Tuning the lattice parameter c of Sn3Se2S (P-3m1) through the pressure

At which pressure does the lattice parameter c of Sn3Se2S (P-3m1) come to 10.06 Å, within 0.01 Å? Calculations with vdW-DF-C09 in SIESTA 5.4.2 answer this. No values are stored for settings other than 0, 1.5, 3 and 4.5 GPa.

Starting at 0 GPa gives a value of 10.31 Å.

The value so far is too high. Since pressure usually shortens the lattice parameters, the next run uses 3 GPa, which gives 10.13 Å.

By a linear estimate from the last two runs, the target lies at about 4.2 GPa. Running at 4.5 GPa, the nearest available setting, gives 10.06 Å.

Since this lies within the tolerance of the target, no further runs are needed.